## A screen of films with (11-20) faces for a chosen electron affinity

This search covered 11 films with (11-20) faces and sought an electron affinity of 3.360 eV, within 0.080 eV. Each candidate was calculated individually with AM05 using SIESTA 5.4.2. The calculations were carried out on structures relaxed with PBEsol.

Prior calculations supplied the band gap for the candidates, which is tabulated as follows.

```
candidate	crystal structure	film	band gap (eV)
InAgGe2O6(11-20)	R-3	7.8 Å	1.04
CdSiCS(11-20)	P3m1	8.3 Å	0.60
Si3Ge2C(11-20)	P3m1	3.6 Å	0.53
GaInSbAs(11-20)	P3m1	4.3 Å	1.52
ScInN2(11-20)	P3m1	3.5 Å	1.79
NbCuO3(11-20)	R-3c	5.1 Å	1.68
AlWN2(11-20)	P3m1	5.9 Å	0.34
In2AsN(11-20)	P3m1	7.7 Å	0.48
GaCuTeS(11-20)	R3m	6.0 Å	0.32
AlGaB2N4(11-20)	P3m1	4.3 Å	1.56
LuYO3(11-20)	P6_3/mmc	5.5 Å	2.61
```

For films with (11-20) faces, earlier results indicated that the electron affinity was mostly smaller when the band gap was larger. The choice of candidates followed this trend. First, 2.464 eV was obtained for ScInN2(11-20). This result was too low, so a crystal with a smaller band gap was taken next: InAgGe2O6(11-20), with 1.04 eV, gave 5.240 eV. Drawing a straight line through the last two results gave an estimated band gap of about 1.55 eV. The closest remaining candidate was AlGaB2N4(11-20), with 1.56 eV, which gave 3.330 eV. This crystal was accordingly the one sought, and no further candidates were examined after three runs.